Screening indium-doped crystals that contain nitrogen for a chosen value of change in volume per atom

Among 11 indium-doped crystals that contain nitrogen, we look for one whose change in volume per atom is 3.78 %, allowing 0.20 %. Each candidate's change in volume per atom is calculated in turn using SevenNet-0 in SevenNet.

Earlier calculations provide the distance to the site's neighbours for each of the candidates, which we collect in the table below.

| candidate | crystal structure | defect | mean distance to neighbours (Å) |
|---|---|---|---|
| CuBC4N4 | P-43m | In-doped, cell of 40 atoms | 2.119 |
| Si3N4 | I-43d | In-doped, cell of 28 atoms | 2.111 |
| Si2GeN4 | Pm | In-doped, cell of 28 atoms | 2.060 |
| GaAl3N4 | Pmc2_1 | In-doped, cell of 32 atoms | 2.111 |
| ZnSiN2 | Pna2_1 | In-doped, cell of 32 atoms | 2.170 |
| Si2N2O | Cmc2_1 | In-doped, cell of 40 atoms | 2.064 |
| AlGa5N6 | Cm | In-doped, cell of 48 atoms | 2.121 |
| Si5GeN8 | R-3m | In-doped, cell of 56 atoms | 2.074 |
| Ge2SiN4 | I-42d | In-doped, cell of 28 atoms | 2.108 |
| WN | P6_3/mmc | In-doped, cell of 32 atoms | 2.326 |
| Zr2AlN | P6_3/mmc | In-doped, cell of 32 atoms | 3.171 |

To decide which candidate to try, we rely on earlier results for indium-doped crystals that contain nitrogen, in which those with a larger distance to the site's neighbours mostly have a smaller change in volume per atom. The search starts with In-doped Si2N2O, for which the result is 3.32 %. Since the result is below the target, we turn to a crystal with a smaller distance to the site's neighbours, namely In-doped Si2GeN4 (2.060 Å). It gives 3.87 %. This crystal satisfies the target of 3.78 %, which ends the search.